### Screening crystals of space group P3m1 for a chosen density

Among 12 crystals of space group P3m1, we are looking for one with a density of 14.75 g/cm³, within 0.20 g/cm³. We compute the density for one crystal after another, using PBE+D3(BJ) in the unnamed code. For every candidate we already know the mean atomic mass, listed below.

<table>
<tr><th>candidate</th><th>mean atomic mass (u)</th></tr>
<tr><td>CdS</td><td>72.23</td></tr>
<tr><td>Zr2BAs3</td><td>69.67</td></tr>
<tr><td>CaPt4S8</td><td>82.84</td></tr>
<tr><td>Li2SnF3</td><td>31.60</td></tr>
<tr><td>BaAlSiH</td><td>48.35</td></tr>
<tr><td>C3N</td><td>12.51</td></tr>
<tr><td>KBF3</td><td>21.38</td></tr>
<tr><td>ZrBiSe3</td><td>107.42</td></tr>
<tr><td>NiPdIrWMo</td><td>127.42</td></tr>
<tr><td>ZrF2</td><td>43.07</td></tr>
<tr><td>ZnGaSiH</td><td>41.05</td></tr>
<tr><td>MoS2</td><td>53.36</td></tr>
</table>

We can use a trend from earlier results: among crystals of space group P3m1, the mean atomic mass and the density mostly rise together. So when the density should be higher, we pick a candidate whose mean atomic mass is higher.

The first candidate is C3N, which gives 2.49 g/cm³.

As the result falls short of the target, ZrBiSe3, with a higher mean atomic mass of 107.42 u, is calculated next and gives 6.55 g/cm³.

With the value below the target, NiPdIrWMo is tried next for its higher mean atomic mass of 127.42 u. The result is 14.88 g/cm³.

That matches the target of 14.75 g/cm³, and we can stop after three runs.